At which biaxial strain in the plane normal to [001] does the minimum direct gap of TiO2 (anatase) attain 2.57 eV, within a tolerance of 0.01 eV? This question is addressed by LDA calculations in the unnamed plane-wave code. The available runs are restricted to settings of -2.4, -1.8, -0.6 and 0 %.

The first run, at 0 %, gives 2.44 eV. A result that is too low at the outermost setting leaves only one direction open. The subsequent run therefore used -1.8 %, for which the value was 2.58 eV. The result agrees with the target of 2.57 eV within the tolerance, which concludes the search. An interpolation between the calculated points places exactly 2.57 eV at about -1.671 %.